Exercise: screening crystals that contain silicon by elastic constant C11

The task is to find, among 11 crystals that contain silicon, one whose elastic constant C11 is 78.3 GPa to within 10.0 GPa. Each candidate is calculated in turn with MACE-MPA-0 in MACE 0.3.16. The table below lists the volume per atom for each candidate, taken from earlier calculations.

| candidate | structure | volume per atom (Å³) |
|---|---|---|
| IrMoSi | half-Heusler | 16.802 |
| Ti4Co7Si6 | Im-3m | 12.171 |
| NiPd2PtSi4 | P4mm | 13.672 |
| Co5Ru2Si2Ge2 | P3m1 | 12.834 |
| Li4ZnAg2Si | R3m | 15.154 |
| HfTaSiC | P4/mmm | 14.814 |
| Ni2Ir3RuSi3 | P3m1 | 14.425 |
| TiTa6SiC4 | P-6m2 | 13.186 |
| GdYSi4 | I-4m2 | 19.126 |
| Si3Sn5 | P-43m | 29.075 |
| HfSiO4 | F-43m | 23.396 |

Since earlier results for crystals that contain silicon show the elastic constant C11 mostly falling as the volume per atom rises, we choose candidates with this in mind.

Starting with HfSiO4, we find an elastic constant C11 of 125.8 GPa.

The result is above the target. The next candidate should have a larger volume per atom, so we take Si3Sn5 (29.075 Å³) and obtain 78.2 GPa.

That matches the target of 78.3 GPa, and the search is complete.